For WSnO5 (Pmc2_1), which biaxial strain in the (001) plane gives a minimum direct gap of 1.038 eV, within 0.030 eV? We answer this with calculations in VASP, using AM05. All structures had first been relaxed with PBEsol, and the calculations were then done on them. The choice of settings is limited to -1.5, -0.75, 0 and +0.75 %, and no further values can be calculated.

Starting at 0 %, we obtain 0.683 eV. Too low, then. Since one run alone does not indicate the direction, we make a second at +0.75 % and obtain 0.455 eV. From the last two runs, a linear estimate places the target near −1.17 %. The run at −1.5 %, the nearest available, yields 1.041 eV. This is within the tolerance of the target, and the search is complete.